We search 13 crystals that contain silicon for one with a band gap of 2.39 eV, give or take 0.20 eV, running RPBE in Quantum ESPRESSO for one candidate at a time. We take structures that were relaxed beforehand with PBEsol, not with the method of these calculations.

We already have the mean atomic mass of each candidate, listed here:

| candidate | mean atomic mass (u) |
|---|---|
| CoSi (Pmmn) | 44 |
| Ni6Si2B (P-62m) | 47 |
| PtRuRe2Si2 (Pmn2_1) | 121 |
| WSiC2 (P3m1) | 59 |
| Si2CN4 (Aea2) | 18 |
| Hf2SiGeO8 (I-4) | 49 |
| FeSi (P2_13) | 42 |
| SiO2 (P6_222) | 20 |
| NbW2Si5Ge (I4mm) | 75 |
| Ge2SiN4 (Imma) | 33 |
| Si4Ge (R3m) | 37 |
| SiO2 (P3_121) | 20 |
| Si3PbC4 (Pmm2) | 42 |

Among crystals that contain silicon, a higher mean atomic mass mostly goes with a smaller band gap, according to earlier results. The search uses this to pick candidates. We start with Si4Ge and get 0.60 eV. Below target, so a lower mean atomic mass is next: Si2CN4 (18 u) gives 4.45 eV. A straight line through the last two results puts the target at a mean atomic mass of about 28 u. Of the candidates left, Ge2SiN4 comes nearest (33 u) and gives 2.52 eV. This is the crystal we want, and the search ends.